Finding the pressure at which Mn3GeN (Pm-3m) reaches a chosen volume per atom

The task in this exercise is to find the pressure that brings the volume per atom of Mn3GeN (Pm-3m) to 9.92 Å³, to within 0.02 Å³, using PBEsol as implemented in the unnamed plane-wave code. Calculations are available only at the following settings: 0, 1.5, 5 and 10 GPa.

To start, we try 0 GPa, which gives 10.26 Å³. The value so far is too high. Because pressure lowers the volume per atom, the next setting should lie on the side this indicates, so we try 1.5 GPa. It gives 10.21 Å³. Next, a straight line through the two latest points suggests about 10.2 GPa. The nearest available choice, 10 GPa, yields 9.92 Å³. We have reached the target of 9.92 Å³ within the tolerance, so we stop.